For Ir5Ru3 (Amm2), we seek the biaxial strain in the (001) plane at which the density comes to 18.739 g/cm³ within 0.040 g/cm³, using PBEsol calculations in Quantum ESPRESSO 7.5. Calculations are available only at -1.2, 0, +1.2 and +2.4 %, so the answer must be chosen from these settings.

A first calculation at +2.4 % yields 18.451 g/cm³. The value so far is too low. Since stretching a crystal usually lowers its density, the next run uses 0 %, which gives 19.044 g/cm³. The last two points, joined by a straight line, meet the target at roughly +1.2 %. The closest available setting is +1.2 %, with a result of 18.747 g/cm³. This agrees with the target of 18.739 g/cm³ within the tolerance, so the search ends after three runs.